## Matching a desired surface energy within a set of films with (001) faces that contain copper

The task is to find, among 12 films with (001) faces that contain copper, a crystal whose surface energy is 2.9 J/m², allowing a deviation of 0.1 J/m². We calculate the candidates one after another with EAM in LAMMPS 22 Jul 2025.

The table below lists the mean nearest-neighbour distance of each candidate, as known from earlier calculations.

| candidate | crystal structure | film | mean nearest-neighbour distance (Å) |
|---|---|---|---|
| CuAg(001) | C2/m | 17.2 Å | 2.63 |
| Ni2Cu3(001) | Immm | 6.3 Å | 2.50 |
| Al2Cu2Pt(001) | C2/m | 4.5 Å | 2.58 |
| NiCu4(001) | C2/m | 10.9 Å | 2.51 |
| Al2Cu(001) | Immm | 4.1 Å | 2.61 |
| NiCu(001) | P4/nmm | 14.1 Å | 2.52 |
| Cu3Au2(001) | C2/m | 16.7 Å | 2.57 |
| TiCu(001) | P4/nmm | 11.8 Å | 2.60 |
| TiCu2(001) | Cmcm | 6.5 Å | 2.56 |
| Al2CuAg2(001) | C2/m | 13.9 Å | 2.76 |
| Cu6Ag(001) | C2/m | 17.2 Å | 2.54 |
| CoCu2(001) | I4/mmm | 22.0 Å | 2.53 |

Earlier results for films with (001) faces that contain copper show that those with a larger mean nearest-neighbour distance mostly have a lower surface energy. We use this trend to guide our choice. We begin with TiCu(001). Its surface energy comes out as 1.8 J/m². This is too low, so we next choose a crystal with a smaller mean nearest-neighbour distance: Ni2Cu3(001), whose mean nearest-neighbour distance is 2.50 Å. It gives 2.9 J/m². Since the value lies within the tolerance, this is the crystal we set out to find. In total the search required two runs.